Selection from crystals that contain magnesium by band gap

The question was which of 14 crystals that contain magnesium has a band gap of 3.55 eV, within 0.10 eV. The band gap was calculated with LAK in VASP 6.6.1, for one candidate at a time. The calculations were done on structures that had previously been relaxed with r2SCAN. Below, each candidate is given with its mean atomic mass, which was known in advance.

```
candidate,structure,mean atomic mass (u)
MgZnSe2,Cm,62
Mg2ZrTiO6,I4mm,28
MgCd7Se8,P3m1,90
MgO,CsCl type,20
MgZnSiO4,Cm,26
Mg2HfGeSe6,R3,77
Sr2MgPb2O7,P-42_1m,60
MgZn,Pmma,45
MgSn3C4N8,R-3m,34
BaMgTe2O7,Ama2,48
MgCdSe2,P3m1,74
MgTaNbO6,P-42_1m,44
Mg3Sc2Al3InO12,Cm,26
MgZnAu6,P4/mmm,159
```

Earlier results for crystals that contain magnesium show that those with a higher mean atomic mass mostly have a smaller band gap, and this was used to guide the choice of candidates.

First, BaMgTe2O7 was calculated, with a result of 2.97 eV. To bring the result up, MgSn3C4N8 was taken next, as its mean atomic mass of 34 u is lower. It gave 0.85 eV. The result for MgSn3C4N8 moved away from the target, against the rule of thumb, so the mean atomic mass is not all that counts. The search was continued. To bring the result up, MgO was taken next, as its mean atomic mass of 20 u is lower. It gave 3.57 eV. The target of 3.55 eV is met within the tolerance, so this crystal is the one that was sought.